For W2C (Pbcn), the biaxial strain in the (001) plane is to be found at which the density equals 16.933 g/cm³ within 0.020 g/cm³. Runs are made with PBE in VASP. Calculations are available only at the settings -2.4, -1.6, -0.8 and 0 %.

The initial run is carried out at −0.8 % and gives 16.789 g/cm³. A value that is too low has been obtained up to this point. Given that stretching a crystal usually lowers its density, the next run is made at −2.4 %. The result is 17.098 g/cm³. The last two runs, joined by a straight line, put the target at roughly −1.55 %. The run is made at −1.6 %, the nearest available setting, and gives 16.944 g/cm³. The run at −1.6 % gives 16.944 g/cm³, which satisfies the target. In all, three runs were required.